The pressure required for a chosen density in PdIr3SiGe (Pmma)

In this exercise, the pressure is varied until the density of PdIr3SiGe (Pmma) equals 15.14 g/cm³ within 0.04 g/cm³. The values are calculated with PBE using VASP 6.6.1. Runs may be carried out at 0, 3, 6, 9 and 12 GPa, and at no other settings.

We begin at 0 GPa, which yields 14.87 g/cm³. As the value found so far is too low and pressure raises the density, the search continues with 3 GPa. The result at this setting is 15.07 g/cm³. The last step went in the right direction but not far enough, so we go further, to 6 GPa. This gives 15.26 g/cm³. No available setting meets the target of 15.14 g/cm³. It lies between the results for the neighbouring settings 3 GPa and 6 GPa, but both fall outside the tolerance. The nearest result is that for 3 GPa, namely 15.07 g/cm³, and linear interpolation places the target at about 4.1 GPa.

For reference, the table below lists every run described above, in the order in which it was made.

| pressure (GPa) | density (g/cm³) |
|---|---|
| 0 | 14.87 |
| 3 | 15.07 |
| 6 | 15.26 |